I want to know at what share of Sn replaced by Si the lattice parameter a of AuSn (NiAs type) comes to 4.320 Å, within 0.004 Å, and I determine this from r2SCAN calculations run in the unnamed plane-wave code. My runs are limited to 0, 4.17, 6.25 and 12.5 %.

My first setting was 12.5 %, which gives 4.308 Å. I began at one end of the available settings. The value was too low, so the only settings left to try were on one side, and I continued with 4.17 %. It gave 4.331 Å. A linear estimate from the last two points puts the target near 8.2 %. I ran the closest setting, 6.25 %, and got 4.329 Å. Conclusion: no available setting gives 4.320 Å within tolerance. The results for 6.25 % and 12.5 %, which sit next to each other, fall on either side of it. 6.25 % comes closest with 4.329 Å. Interpolating linearly between the two, I expect the target at about 8.9 %.

Below is a summary of each run mentioned so far, kept in the order they were made.

```
share replaced (%)	a (Å)
12.5	4.308
4.17	4.331
6.25	4.329
```